## Crystals that contain zirconium and their formation energies: finding a match

So here's the problem: of 14 crystals that contain zirconium, which one has a formation energy of −3.21 eV/atom, to within 0.10 eV/atom? We'll compute the formation energy one candidate at a time, with r2SCAN in the unnamed plane-wave code.

We start with the mean atomic mass, which is known for all of them.

| candidate | mean atomic mass (u) |
|---|---|
| ZrGeN2 (P4/mmm) | 48.0 |
| Zr2TiZn (P4/mmm) | 73.9 |
| Zr2HfTiN4 (Cm) | 58.1 |
| Zr3Al (Cu3Au type) | 75.2 |
| ScZrAgHg5 (Amm2) | 155.9 |
| ZrHfTi2N4 (P4/mmm) | 52.7 |
| ZrHfSi2O8 (C222) | 37.8 |
| ZrSiO4 (F-43m) | 30.6 |
| ZrHf3N4 (P-6m2) | 85.3 |
| KSrZr2O6 (P4/mmm) | 40.5 |
| Zr3HfO8 (P-4m2) | 48.3 |
| Zr2CuSb3 (P-4m2) | 101.9 |
| ZrHf2SnO8 (I-42m) | 57.9 |
| ZrHf3S8 (P2/m) | 73.6 |

So for crystals that contain zirconium, the earlier results suggest a rule: when the mean atomic mass is higher, the formation energy is mostly higher too. We use that to pick candidates. The first candidate is Zr3Al, which gives −0.32 eV/atom. Since that's too high, we look for a lower mean atomic mass. For ZrHfSi2O8 the mean atomic mass is 37.8 u, and the result is −3.10 eV/atom. We're over the target, so the next candidate should have a lower mean atomic mass. ZrSiO4 has 30.6 u, and it comes out at −3.20 eV/atom. This result falls within the tolerance, which makes this crystal the one being looked for.